# Which of the crystals that contain zirconium meets a target volume per atom

Here the question is which of 15 crystals that contain zirconium reaches a volume per atom of 18.58 Å³, within 0.50 Å³. We answer it by calculating one candidate after another with PBE in VASP.

We already know the mean atomic mass of every candidate and list it below.

| candidate | structure | mean atomic mass (u) |
|---|---|---|
| Zr3S2 | I-4m2 | 68 |
| Mg3ZrN2 | P-4m2 | 32 |
| Tm3ZrO | P6/mmm | 123 |
| Zr3SnSe | P4/mmm | 94 |
| Zr2SeS2 | I4/mmm | 65 |
| ZrSi3 | Fm-3m | 44 |
| ZrOs | CsCl type | 141 |
| ZrSi2 | Fddd | 49 |
| Zr3Si | Cu3Au type | 75 |
| ZrNbGe2 | P4/mmm | 82 |
| Mg5ZrN2 | P-6m2 | 30 |
| ZrAl2 | P1 | 48 |
| ZrBr3 | P1 | 83 |
| ZrPd3Ge2 | P6/mmm | 93 |
| Zr3SiO | R-3m | 64 |

The search draws on a trend among crystals that contain zirconium: in earlier results, those with a higher mean atomic mass mostly show a larger volume per atom.

The first candidate is Tm3ZrO, and its volume per atom is 30.11 Å³.

The value lies above the target, and Zr3S2, with a lower mean atomic mass of 68 u, comes next. The calculation yields 21.79 Å³.

A linear estimate calls for a mean atomic mass of about 47 u. The nearest candidate still untried is ZrAl2, at 48 u, and its result is 18.67 Å³.

This crystal is the one the search looks for, so the search ends.